**Finding the pressure that gives Ge5Sn3 (Pm) a chosen lattice parameter c**

We want to find the pressure at which Ge5Sn3 (Pm) has a lattice parameter c of 16.8668 Å, within 0.0090 Å. To find it, we use calculations with r2SCAN, carried out in the unnamed plane-wave code. Calculations are available only at the following settings: 0, 0.5, 1 and 2 GPa.

A first run at 0 GPa yields 17.0450 Å.

The value so far is too high. Since pressure usually shortens the lattice parameters, the next setting should lie on the side this indicates, so we try 0.5 GPa. It gives 16.9974 Å.

A linear estimate from the last two runs puts the target at about 1.87 GPa. The nearest setting we can use is 2 GPa, and it gives 16.8661 Å.

This is within the tolerance of the target, so the search ends here.